We searched among 9 sheets that contain bromine for one with an ionisation energy of 7.1 eV, within 0.1 eV, calculating the ionisation energy of one candidate at a time with PBE+D3(BJ) in VASP 6.6.1.

Earlier calculations had given the band gap for every candidate. These values are collected in the following table.

\begin{tabular}{lrr}
\hline
candidate & form & band gap (eV) \\
\hline
YBr3 & 3 layers & 3.75 \\
CdGeBr6 & 2 layers & 1.40 \\
TiPbBr6 & single layer & 1.50 \\
InSb2Se4Br & single layer & 1.19 \\
GdYBr6 & single layer & 2.35 \\
SbBrO & single layer & 1.77 \\
ZnGeBr6 & single layer & 1.47 \\
NbSeSBr2 & single layer & 1.47 \\
Mg4I5Br3 & single layer & 3.71 \\
\hline
\end{tabular}

For sheets that contain bromine, earlier results indicated that a larger band gap mostly went with a higher ionisation energy. We used this to choose among the candidates.

Starting with InSb2Se4Br, we found an ionisation energy of 5.6 eV. The value lay below the target, so the search moved to a larger band gap. For Mg4I5Br3, with 3.71 eV, the calculation gave 6.4 eV. The last value fell short of the target, so YBr3, with its larger band gap of 3.75 eV, was calculated next, giving 7.4 eV. The search was closed after three runs. Based on what had been computed and on the rule that steered the choice of candidates, a band gap between 3.71 eV and 3.75 eV was expected for the wanted crystal. No untried candidate fell between those bounds. The result nearest to the goal was 7.4 eV, obtained for YBr3.